We searched for the share of In replaced by Al that brought the band gap of Ga2In3As2P3 (Cm) to 1.1 eV, within 0.1 eV, using PBE calculations performed with VASP 6.6.1. The grid of settings comprised 0, 33.3, 66.7 and 100 % only.

Starting at 100 %, we obtained 1.6 eV. The starting run was made at the end of the available range, and its value was too high. Only settings on one side were left, and 33.3 % was tried next. It gave 0.7 eV. A straight line through the last two runs reached the target at about 63 %. The nearest available setting was 66.7 %, which gave 1.1 eV. This was within the tolerance, and the search ended.